Among 9 crystals that contain aluminium, we search for one with a minimum direct gap of 0.608 eV, within 0.100 eV. Candidates are calculated one at a time with GLLB-SC in GPAW. Structural relaxation preceded these calculations and was done with PBE.

The table lists the known mean atomic mass of every candidate.

```
candidate,mean atomic mass (u)
Sc2Al3BN6 (P3m1),22.1
ScAl2GaO6 (R3),26.5
AlSb (zinc blende),74.4
AlGaInP3 (Imm2),50.7
AlGaIn6N8 (Pm),56.1
AlGa4As5 (Cm),68.0
YAl3N4 (Cmmm),28.2
ScAl2Ga3N6 (P31m),32.7
AlGa5P6 (Cm),46.8
```

For crystals that contain aluminium, earlier results show that a higher mean atomic mass mostly goes with a smaller minimum direct gap, and the choice of candidates follows this.

The search begins with Sc2Al3BN6, at 4.392 eV. The result is too high. Next is AlGaIn6N8, whose mean atomic mass is higher (56.1 u), giving 0.634 eV. This is within tolerance of the target, 0.608 eV, so this crystal is the one sought. The search took two runs.